### NaBrF (I4/mmm): finding the pressure that gives the wanted minimum direct gap

Goal for NaBrF (I4/mmm): find the pressure that gives a minimum direct gap of 0.79 eV, to within 0.01 eV. Runs are done in Quantum ESPRESSO at the LDA level. The available settings are 0, 1.5, 3 and 4.5 GPa, and no others can be run.

Starting at 0 GPa, the calculation gives 0.88 eV. Too high on the first run, which already used an extreme setting. The remaining choices all lie on one side. Trying 3 GPa: 0.79 eV. Target reached, and the search ends after two runs.